# Selecting crystals of space group I4/mmm by density

Among 13 crystals of space group I4/mmm, the one sought has a density of 13.35 g/cm³, allowing 0.40 g/cm³. Its density is obtained candidate by candidate with PBEsol in the unnamed code.

Known values of mean atomic mass for all candidates are listed below.

```
candidate  mean atomic mass (u)
Sr2MoO4                   47.88
WSi2                      80.00
Cu2Au                    108.02
TaAl3                     65.47
GeH2                      24.88
Nb                        92.91
WGe2                     109.70
Ta4N3                    109.40
Mn3N2                     38.57
TlPd3                    130.91
Na                        22.99
WC2                       69.29
GaSb3                    108.75
```

For crystals of space group I4/mmm, earlier results show that the density is mostly higher where the mean atomic mass is higher. This rule guides which candidate comes next.

For GeH2, the first candidate, the calculation gives 4.47 g/cm³. Since the result falls short of the target, Nb follows, its mean atomic mass being higher at 92.91 u. The result is 8.64 g/cm³. With the result too low, TlPd3 is chosen for its higher mean atomic mass of 130.91 u. It returns 13.49 g/cm³. That value meets the target of 13.35 g/cm³, so this crystal is the one looked for.